# Which of the sheets that contain tin has the wanted effective hole mass

Among 9 sheets that contain tin, we look for one with an effective hole mass of 1.269 mₑ ± 0.040 mₑ. Candidates are calculated one by one with PBE+D3(BJ) in CP2K. Known minimum direct gaps of the candidates, from earlier calculations:

```
candidate          form  minimum direct gap (eV)
SnSe2          2 layers                     0.94
SnSeS      single layer                     1.36
ZnSn7O8    single layer                     2.71
Sn2SeS3        2 layers                     1.07
GeSn3S8    single layer                     1.23
GeSn2Se6   single layer                     0.35
MgSn5O6        2 layers                     1.76
SnS2           3 layers                     1.66
GeSnS4     single layer                     1.15
```

Guide: among sheets that contain tin, earlier results link a larger minimum direct gap with a larger effective hole mass in most cases.

For SnSeS, the first candidate, the effective hole mass is 0.361 mₑ.

To raise the result, the next crystal has a larger minimum direct gap: SnS2, 1.66 eV, giving 1.290 mₑ.

This matches the target of 1.269 mₑ, so this crystal is the one sought. The search ends after two runs.